## Setting the lattice parameter c of LuAgPF (R3m) by pressure

Target: a lattice parameter c of 12.9910 Å for LuAgPF (R3m), within 0.0200 Å. Setting: pressure. Method: PBE+D3(BJ) in VASP. The available settings are limited to 0, 2, 4 and 8 GPa.

At 0 GPa, the first result is 13.4733 Å. The current value is too high. It is known that pressure usually shortens the lattice parameters, so 4 GPa is the sensible next setting. It gives 13.2073 Å. By a linear estimate from the last two points, the target sits at about 7.3 GPa. The run at 8 GPa, the closest available, gives 12.9794 Å. This is close enough to 12.9910 Å, and the search ends.